Calculations with PBE, performed in Quantum ESPRESSO, are used to determine the strain along [100] under uniaxial stress at which Ta10Si3Ge3 (Fmm2) attains a density of 13.41 g/cm³, within 0.01 g/cm³. Runs are restricted to the settings -1, 0, +1 and +2 %.

At 0 %, the first run yields 13.36 g/cm³. At this stage the result was too low. It is known that stretching a crystal usually lowers its density. Accordingly, the search moved to -1 %, where the calculated value was 13.41 g/cm³. As this is within the tolerance of the target value, no further runs were made. The search required two runs.